## Finding the pressure that gives ZrGeO4 (I4_1/a) a target lattice parameter c

We look for the pressure that brings the lattice parameter c of ZrGeO4 (I4_1/a) to 10.330 Å, allowing a deviation of 0.010 Å. Each run uses LDA in GPAW. The available settings are 0, 5, 10 and 15 GPa, and no other values can be run.

A first run is made at 0 GPa, and it gives 10.414 Å. It is known that pressure usually shortens the lattice parameters. Since the value so far is too high, this points the search toward 5 GPa, and that setting gives 10.325 Å. No more runs are needed, since this result is within the tolerance of the target. The exact value of 10.330 Å would lie at about 4.72 GPa, by interpolation between the runs.